## Searching crystals of the CsCl type for a target lattice parameter a

The target is a lattice parameter a of 3.012 Å, with a tolerance of 0.040 Å. There are 15 crystals of the CsCl type to choose from. Each lattice parameter a comes from a PW91 calculation in GPAW 26.7.0. For every candidate, the mean atomic mass is already available. The list follows.

```json
[
  {"candidate": "BePd", "mean atomic mass (u)": 58},
  {"candidate": "SiPb", "mean atomic mass (u)": 118},
  {"candidate": "MgAg", "mean atomic mass (u)": 66},
  {"candidate": "CsCl", "mean atomic mass (u)": 84},
  {"candidate": "HgTe", "mean atomic mass (u)": 164},
  {"candidate": "LiAu", "mean atomic mass (u)": 102},
  {"candidate": "InTe", "mean atomic mass (u)": 121},
  {"candidate": "CuPd", "mean atomic mass (u)": 85},
  {"candidate": "TiNi", "mean atomic mass (u)": 53},
  {"candidate": "PbTe", "mean atomic mass (u)": 167},
  {"candidate": "AlPt", "mean atomic mass (u)": 111},
  {"candidate": "GaTe", "mean atomic mass (u)": 99},
  {"candidate": "TiRu", "mean atomic mass (u)": 74},
  {"candidate": "SrCd", "mean atomic mass (u)": 100},
  {"candidate": "ZnAu", "mean atomic mass (u)": 131}
]
```

For crystals of the CsCl type, earlier data link mean atomic mass and lattice parameter a. A higher mean atomic mass mostly comes with a larger lattice parameter a. The search follows this link. The search starts with MgAg. The result is 3.331 Å. The value is too high. The next crystal, TiNi, has a lower mean atomic mass of 53 u. The result is 3.007 Å. The search is complete after two runs. This crystal meets the target.